The question here is which of 8 crystals of space group P2_1 that contain arsenic has a shear modulus of 69.3 GPa, within 2.0 GPa. The shear modulus is calculated one candidate at a time with PET-OMat-S in UPET.

The following table shows the formation energy of the candidates, which is known from earlier calculations.

```
candidate   formation energy (eV/atom)
CoAsP                            −0.39
Co2SbAsS2                        −0.38
Co2SbAsSe2                       −0.31
Ni2BiAsP2                        −0.16
MnAlFeAs                         −0.21
Ga3AsPN                          −0.32
Ni2AsPS2                         −0.35
Fe2SbAsS2                        −0.38
```

Earlier results for crystals of space group P2_1 that contain arsenic show that those with a higher formation energy mostly have a lower value of the shear modulus. This was used to guide the choice of candidates. The first candidate is Ni2BiAsP2, and its shear modulus comes out as 46.0 GPa. The value is too low. The next choice is therefore Co2SbAsSe2, which has a lower formation energy of −0.31 eV/atom, and its result is 72.8 GPa. Since the result is above the target, a crystal with a higher formation energy is chosen next. This is MnAlFeAs, whose formation energy is −0.21 eV/atom, and it gives 68.9 GPa. With this value inside the tolerance, this crystal is the one that was looked for.